This search addresses the biaxial strain in the (100) plane at which Sn (I4_1/amd) attains a volume per atom of 27.58 Å³ (tolerance 0.03 Å³), using the unnamed code at the r2SCAN level. No settings other than -0.8, 0, +0.8 and +1.6 % were available for the calculations.

At −0.8 %, a value of 27.35 Å³ is obtained.

Because stretching a crystal usually gives it more volume and the current value was too low, +0.8 % was chosen for the next run, giving 27.79 Å³.

The target is estimated at roughly +0.04 % by a straight line through the last two points. The calculation is performed at the nearest available setting, 0 %, giving 27.57 Å³.

This result is within the tolerance, so the search was concluded.